Screening crystals of space group Pmm2 that contain palladium for a target transverse speed of sound

The search covers 13 crystals of space group Pmm2 that contain palladium, looking for one with a transverse speed of sound of 2.307 km/s, within 0.020 km/s. Each candidate is calculated separately with EAM in LAMMPS 22 Jul 2025. Earlier calculations give the mean nearest-neighbour distance of each candidate, as listed below.

```json
[
  {"candidate": "Fe4Ni2PdPt", "mean nearest-neighbour distance (Å)": 2.5566},
  {"candidate": "Fe2NiPd", "mean nearest-neighbour distance (Å)": 2.5594},
  {"candidate": "Ni2PdPt", "mean nearest-neighbour distance (Å)": 2.5626},
  {"candidate": "AgAuPd2", "mean nearest-neighbour distance (Å)": 2.7911},
  {"candidate": "Fe2Ni3Pd2Pt", "mean nearest-neighbour distance (Å)": 2.5492},
  {"candidate": "FeNi2Pd", "mean nearest-neighbour distance (Å)": 2.5284},
  {"candidate": "Fe8Co4Ni3Pd", "mean nearest-neighbour distance (Å)": 2.5072},
  {"candidate": "Co3Ni2Pd3", "mean nearest-neighbour distance (Å)": 2.5814},
  {"candidate": "Co6CuPd", "mean nearest-neighbour distance (Å)": 2.5042},
  {"candidate": "CoNiCuPd", "mean nearest-neighbour distance (Å)": 2.5418},
  {"candidate": "Cu4AuPd3", "mean nearest-neighbour distance (Å)": 2.6442},
  {"candidate": "Co2Ni3Pd2Pt", "mean nearest-neighbour distance (Å)": 2.5468},
  {"candidate": "Fe3CoNi4Pd4", "mean nearest-neighbour distance (Å)": 2.5828}
]
```

A pattern from earlier results for crystals of space group Pmm2 that contain palladium helps here: those whose mean nearest-neighbour distance is larger mostly have a transverse speed of sound that is lower.

First up is Fe4Ni2PdPt, which gives 2.070 km/s.

The result lies below the target. We move to a crystal with a smaller mean nearest-neighbour distance, Co6CuPd (2.5042 Å), and get 2.459 km/s.

A linear estimate from the last two results points to a mean nearest-neighbour distance near 2.5247 Å. The closest remaining candidate is FeNi2Pd, with 2.5284 Å, and its result is 2.309 km/s.

That is close enough to the target to end the search, after three runs, with this crystal.